Goal: a minimum direct gap of 1.83 eV for YGaN2 (P-4m2), within 0.01 eV, set by pressure. All runs are PBEsol calculations in ABINIT 10.8.3. Runs are possible only at 0, 2.5, 5 and 7.5 GPa.

Starting at 0 GPa gives 1.75 eV.

The opening run at the end of the available range fell short of the target. With one side excluded, 2.5 GPa is tried next. It gives 1.83 eV.

With this result inside the tolerance, the search ends. It took two runs.